For TiSi2 (Fddd) I look for the pressure that brings the volume per atom to 13.445 Å³, give or take 0.040 Å³, using r2SCAN in VASP 6.6.1. The settings available to me are 0, 3, 6 and 9 GPa, and no others.

At 3 GPa the first run gives 13.715 Å³.

The value so far is too high. Since pressure lowers the volume per atom, I moved to 6 GPa, which gives 13.469 Å³. Done: 6 GPa gives 13.469 Å³, close enough to 13.445 Å³. Total: two runs.